### The mean nearest-neighbour distance of Cu2O (Pn-3m) as a function of biaxial strain in the (110) plane, with a search for a target value

For Cu2O (Pn-3m), I want the biaxial strain in the (110) plane that puts the mean nearest-neighbour distance at 1.846 Å, within 0.001 Å. The runs use rigid-ion Morse in LAMMPS 22 Jul 2025. I could only run the calculations at -1.2, 0, +1.2 and +2.4 %.

The run at 0 % comes first and gives 1.849 Å.
The last result was too high. Since stretching a crystal usually moves its atoms apart, the target lies toward -1.2 %, and that run gave 1.846 Å.
This result is within the tolerance, which ends the search after two runs.